### Finding the pressure at which WMo2N3 (Cmc2_1) reached a chosen lattice parameter c

We searched for the pressure at which WMo2N3 (Cmc2_1) had a lattice parameter c of 5.684 Å, allowing a deviation of 0.002 Å. All runs used r2SCAN in VASP. We could only run calculations at 0, 2.5, 5, 7.5 and 10 GPa, so we limited the search to these settings.

As a starting point we chose 0 GPa. The result was 5.720 Å. At this point the value was too high. We knew that pressure usually shortens the lattice parameters, so we chose 2.5 GPa as the next setting, on the side that this pointed to. It gave 5.711 Å. From the last two points, a straight line gave about 10.0 GPa for the target. The nearest available setting was 10 GPa. It gave 5.685 Å. The value lay within the tolerance, and the search was complete after three runs.

The runs described so far are gathered in the following table, in the order in which they were done.

| pressure (GPa) | c (Å) |
|---|---|
| 0 | 5.720 |
| 2.5 | 5.711 |
| 10 | 5.685 |